The question is which of 8 crystals that contain selenium has a density of states near the Fermi level of 0.156 states/eV per atom, within 0.010 states/eV per atom. It is answered by calculating the density of states near the Fermi level of the candidates one by one, with vdW-DF3-opt2 in Quantum ESPRESSO. Earlier calculations have provided the volume per atom of all candidates. They are collected in the following table.

```
candidate          structure  volume per atom (Å³)
KNbSe3      cubic perovskite                26.244
Hf2TeSe2S               P3m1                25.224
ZrTiSe4                 P2/m                23.154
CuGeAsSe                 R3m                22.026
Sc2GeSe4                 R3m                24.006
Nb2PdSe2S4              C2/m                19.984
Cd3Te2Se               P-3m1                26.029
Pt2TeSe2S               P3m1                20.867
```

Among crystals that contain selenium, a larger volume per atom has mostly been found together with a higher density of states near the Fermi level in earlier results. The search is guided by this rule.

The calculation is first made for Hf2TeSe2S, giving 0.219 states/eV per atom.

This result is too high, so a crystal with a smaller volume per atom is chosen next: Sc2GeSe4, whose volume per atom is 24.006 Å³. It gives 0.157 states/eV per atom.

This result lies within the tolerance, and the search among the crystals is stopped here after two runs.